One by one, 10 films that contain titanium are calculated with PBEsol in VASP 6.6.1, with the goal of finding a work function of 3.38 eV within 0.05 eV. Earlier calculations give the mean nearest-neighbour distance of each candidate, as listed in the following table.

```
candidate	crystal structure	film	mean nearest-neighbour distance (Å)
Hf2TiCN2(11-20)	P3m1	4.7 Å	2.129
TiMo(010)	Cmmm	13.9 Å	2.641
HfTiSi2(010)	P2_1/m	3.7 Å	2.523
TiGeSb(100)	P4/nmm	3.7 Å	2.618
TiS(10-10)	NiAs type	11.1 Å	2.396
HfTiNi2Si4(001)	–	10 Å, Hf at the surface	2.352
TiNiSi4(11-20)	R-3m	3.6 Å	2.300
TiTaC2(110)	P4/mmm	4.4 Å	2.135
ZrTiSi4(001)	–	8 Å, Zr at the surface	2.549
TiW2(001)	Fmmm	6.7 Å	2.678
```

Earlier results give a useful pointer here: among films that contain titanium, those with a larger mean nearest-neighbour distance tend, in most cases, to have a larger work function as well. The first candidate is TiGeSb(100), and its work function comes out as 4.34 eV. This is too high, so a crystal with a smaller mean nearest-neighbour distance is chosen next: TiNiSi4(11-20), with a mean nearest-neighbour distance of 2.300 Å. It gives 4.33 eV. Being above the target, this result leads us to Hf2TiCN2(11-20), which has a smaller mean nearest-neighbour distance of 2.129 Å. The calculation returns 3.41 eV. This crystal is therefore the one being looked for, and the search stops.